Density of states near the Fermi level across a set of crystals of space group C2/m that contain tungsten

Using r2SCAN in VASP 6.6.1, the density of states near the Fermi level of 10 crystals of space group C2/m that contain tungsten is calculated one candidate at a time until one lies within 0.02 states/eV per atom of 0.66 states/eV per atom. The crystal structures were relaxed beforehand with PBEsol.

The table below gives the known mean atomic mass of every candidate.

| candidate | mean atomic mass (u) |
|---|---|
| WMoSi4 | 65 |
| TaNbW2 | 160 |
| Ta2WMo2 | 148 |
| W3Mo4 | 134 |
| WAs2 | 111 |
| W3Mo5 | 129 |
| TaWC2 | 97 |
| Ta2W3 | 183 |
| WP2 | 82 |
| TaW | 182 |

Earlier results for crystals of space group C2/m that contain tungsten show that those with a higher mean atomic mass mostly have a higher density of states near the Fermi level. This trend guides the choice of candidates. Starting with W3Mo4, the result is 0.51 states/eV per atom. This is too low, so a crystal with a higher mean atomic mass is next: TaNbW2, with a mean atomic mass of 160 u. It gives 0.68 states/eV per atom. This result lies within the tolerance, so this crystal is the one looked for.